We determine the biaxial strain in its plane for which the electron affinity of Ge2NCl (single layer) equals 4.241 eV within 0.007 eV, and we do so by running LDA calculations in Quantum ESPRESSO 7.5. We first relax all structures with PBE and then carry out the calculations on them. Only the settings -1, 0, +1 and +2 % are open to us for calculations.

We start at 0 % and obtain 4.326 eV.

We are above the target but cannot yet tell which way to go, so we run at -1 % as well. This gives 4.380 eV.

The last two runs suggest, by a straight line, that the target lies at about +1.6 %. We therefore run at +2 %, the closest available choice, and get 4.243 eV.

The search stops here, with three runs in total, because this value matches 4.241 eV closely enough.

The following table summarises each run of this search in the order it takes place.

\begin{tabular}{lr}
\hline
strain (\%) & electron affinity (eV) \\
\hline
0 & 4.326 \\
-1 & 4.380 \\
2 & 4.243 \\
\hline
\end{tabular}